For BaTe (rock salt), which isotropic strain gives a shortest interatomic distance of 3.476 Å, within 0.007 Å? I find out by running PBE calculations in the unnamed code. You can choose among -3, -1.5, 0 and +1 %, since these are the settings at which runs can be done.

I begin with 0 %, which yields 3.532 Å.

With the value too high, I look at what we know: stretching the lattice lengthens the bonds. This points me to -3 %, and that run gives 3.426 Å.

According to a linear estimate from the last two runs, about -1.6 % should hit the target. The nearest available choice is -1.5 %. It yields 3.479 Å.

That is close enough to 3.476 Å, and the search ends.